The question here is which of 12 crystals that contain tellurium has an effective hole mass of 0.41 mₑ, within 0.02 mₑ. The effective hole mass is calculated with PBEsol in VASP 6.6.1, one candidate at a time.

Earlier calculations give the band gap for every candidate, as follows:

```
candidate           band gap (eV)
Be4Te3Se (P-43m)              1.8
Ca5Te4O (I4/mmm)              1.0
AlGaHgTe4 (I-4)               1.1
Zn5Te2Se2S (R3m)              0.3
Na2TeBr3Cl3 (R3m)             2.0
MgZnAl4Te8 (F-43m)            0.6
CaZnHgTe3 (P3m1)              0.4
Mg5HgTeSe4S (Cm)              1.3
Zn3HgTe4 (P3m1)               0.4
Ge2PbTe3 (P-3m1)              0.4
LiY3Te2S3 (P-62m)             1.5
Ga4TeSe2S3 (P1)               0.9
```

Earlier results for crystals that contain tellurium show that those with a larger band gap mostly have a larger effective hole mass, so I used that to guide the choice.

First came Ca5Te4O. Its effective hole mass came out at 0.32 mₑ. Since the result is below the target, I moved to a larger band gap and took AlGaHgTe4 (1.1 eV), which gave 0.20 mₑ. Against the rule of thumb, AlGaHgTe4 took the result further from the target. So the band gap is only part of the picture, and the search continues. Since the result is below the target, I moved to a larger band gap and took LiY3Te2S3 (1.5 eV), which gave 0.60 mₑ. The linear estimate from the last two results is a band gap of about 1.3 eV. The remaining candidate nearest to that is Mg5HgTeSe4S, at 1.3 eV, and it gave 0.41 mₑ. That matches the target of 0.41 mₑ within the tolerance, so this is the crystal I was looking for. It took four runs to find it.